Task: search 8 crystals that contain manganese for a bulk modulus of 56 GPa within 3 GPa, running r2SCAN in VASP for one candidate at a time. From earlier calculations, the candidates have the following values of volume per atom.

```
candidate,structure,volume per atom (Å³)
MnNi2Si,Heusler,11.363
MnBe3Se4,P-43m,19.201
Sc3MnS4,Pm-3m,17.640
MnCu3,Cu3Au type,12.462
Mn3Pb,Cu3Au type,18.232
MnSe,zinc blende,25.998
MnF2,rutile,13.013
ScMnS2,P4/mmm,17.565
```

Earlier results for crystals that contain manganese show that a larger volume per atom mostly goes with a lower bulk modulus. This guides the choice. The first candidate is MnF2, with a bulk modulus of 97 GPa. The result is above the target, so we move to a larger volume per atom and take ScMnS2, at 17.565 Å³. Result: 94 GPa. Since the value is too high, MnBe3Se4 follows, its volume per atom being larger at 19.201 Å³. It yields 73 GPa. To bring the value down, we choose a larger volume per atom. MnSe has 25.998 Å³ and gives 57 GPa. The search ends here: this crystal is the one sought, after four runs.